**The maximum zone-centre phonon frequency without LO shift of crystals that contain tin: a search for a given value**

Calculations with MACE-MPA-0 in MACE are performed on one candidate at a time to find which of 13 crystals that contain tin has a maximum zone-centre phonon frequency without LO shift of 148.51 cm⁻¹, within 20.00 cm⁻¹.

For each candidate, the bulk modulus obtained in earlier calculations is given in the table below.

| candidate | bulk modulus (GPa) |
|---|---|
| NiCu2Sn (Pmn2_1) | 125.92 |
| BaSrTiSnO6 (Pmmm) | 148.60 |
| Li2ZnSnS4 (I-4) | 37.66 |
| AgPd2Sn (P4/mmm) | 105.86 |
| Co2NiSn2S2 (C2/m) | 97.74 |
| HfZn2SnO6 (P2_1/c) | 177.06 |
| TiSiSn2O8 (C2/m) | 201.90 |
| Zn4SiSnO8 (I-4) | 109.99 |
| CdSnPb4Te6 (P-3m1) | 39.19 |
| Ba3Nb2SnO9 (P4/mmm) | 130.17 |
| Li4Mg2SiSn (Cmm2) | 39.71 |
| Ge4SnPb3 (P-43m) | 32.13 |
| Mn2NiSnO6 (R3) | 174.88 |

For crystals that contain tin, it is known from earlier results that the maximum zone-centre phonon frequency without LO shift is mostly higher where the bulk modulus is higher. This relation served as a guide in the search. Calculation of Co2NiSn2S2 as the first candidate yields 368.04 cm⁻¹. The result lies above the target. Accordingly, Li4Mg2SiSn, whose bulk modulus of 39.71 GPa is lower, is calculated next and gives 396.89 cm⁻¹. The result for Li4Mg2SiSn moved away from the target, contrary to the rule of thumb, so the bulk modulus alone does not decide the outcome. The search is nevertheless continued. To lower the result, a crystal with a lower bulk modulus is selected: Ge4SnPb3 (32.13 GPa). Its calculation yields 163.78 cm⁻¹. This crystal is therefore the one that was sought, and the search was concluded after three runs.